# Finding the pressure that gives Li2CN2 (I4/mmm) a chosen mean nearest-neighbour distance

The task is to find the pressure at which Li2CN2 (I4/mmm) has a mean nearest-neighbour distance of 1.545 Å, to within 0.002 Å. The calculations use PBEsol in VASP 6.6.1. Only the following settings are available for runs: 0, 3, 6 and 9 GPa.

At 0 GPa, the starting point, the result is 1.564 Å. Our current result is too high. We know that pressure usually brings the atoms closer together, and this tells us to move to 6 GPa. There the value is 1.528 Å.

Drawing a straight line through the last two results, we expect the target near 3.2 GPa. We run at 3 GPa, the closest setting available, and obtain 1.544 Å. That is within the tolerance, and the search is complete.